The task is to find, among 13 crystals of four elements, a crystal with a net spin moment per atom of 0.183 μB, within 0.040 μB. The net spin moment per atom is computed for one candidate after another, using PBEsol in GPAW. Earlier calculations give the density of states near the Fermi level of each candidate. The table below lists these values.

```
candidate	structure	DOS within 0.2 eV of the Fermi level (states/eV per atom)
VCuSeO	Pmm2	0.56
SrCaMn2O5	Pmmm	0.13
BaNbMnP2	I-4m2	0.53
CrFeIr4Ge2	R-3m	0.89
SrScFe4Ge4	C2/m	0.96
HfRuPb2O6	I4/m	0.30
FeCo2Ni4Pt	P-4m2	1.06
Mg2ZnCuO4	P4mm	0.21
Fe2BiAsO6	R3	0.42
LiTiCo6C2	P4/mmm	0.64
CaCo2AsP	I4mm	0.56
SrZrFe4Ge4	C2/m	0.64
Fe2Ni2PdPt3	Pmm2	0.89
```

For crystals of four elements, earlier results link the density of states near the Fermi level to the net spin moment per atom. A higher density of states near the Fermi level mostly comes with a larger net spin moment per atom. The search follows this trend.

The first candidate is SrScFe4Ge4. Its net spin moment per atom comes out as 0.446 μB. That value is too high. A lower density of states near the Fermi level should help, so we try SrZrFe4Ge4 (0.64 states/eV per atom). The result is 0.701 μB. This is unexpected. The result for SrZrFe4Ge4 is further from the target, although its density of states near the Fermi level pointed the other way. Other factors besides the density of states near the Fermi level must matter. We carry on. We are above the target. We therefore move to a lower density of states near the Fermi level. The candidate Mg2ZnCuO4 has 0.21 states/eV per atom and gives 0.095 μB. A linear estimate from the last two results suggests a density of states near the Fermi level of about 0.27 states/eV per atom. Among those left, HfRuPb2O6 is nearest, at 0.30 states/eV per atom. Its result is 0.200 μB. The result agrees with the target 0.183 μB within the tolerance. The search ends with this crystal after four runs.